Screening crystals of space group Fm-3m that contain oxygen for their lattice parameter a

The task here is to find, among 16 crystals of space group Fm-3m that contain oxygen, a crystal whose lattice parameter a is 7.92 Å within 0.03 Å. Each candidate is calculated in turn with PBEsol in VASP. For every candidate we already know the mean atomic mass, as given in the following table.

| candidate | mean atomic mass (u) |
|---|---|
| Sr2LaNbO6 | 50.30 |
| Sr2AlSbO6 | 42.00 |
| AlSn2BiO6 | 56.94 |
| La2AlBiO6 | 60.98 |
| Ti2GeSnO6 | 38.31 |
| Ba2AgIO6 | 60.54 |
| KZr2AlO6 | 34.45 |
| Ca2NiMoO6 | 33.08 |
| Ba2HfPbO6 | 75.63 |
| Sr2SnPbO6 | 59.71 |
| Sr2ReWO6 | 64.13 |
| Sr2NbAlO6 | 39.11 |
| CaTi2GeO6 | 30.44 |
| Sr2PrSbO6 | 53.39 |
| ZrNbPb2O6 | 69.45 |
| CaSn2PbO6 | 58.07 |

Earlier results for crystals of space group Fm-3m that contain oxygen show that those with a higher mean atomic mass mostly have a larger lattice parameter a. We use this to guide the choice among the candidates. The search opens with ZrNbPb2O6, which gives 8.18 Å. To bring the value down, the next candidate is AlSn2BiO6, with a lower mean atomic mass, namely 56.94 u. Its result is 7.95 Å. This is close enough to the target of 7.92 Å, so this is the crystal we set out to find.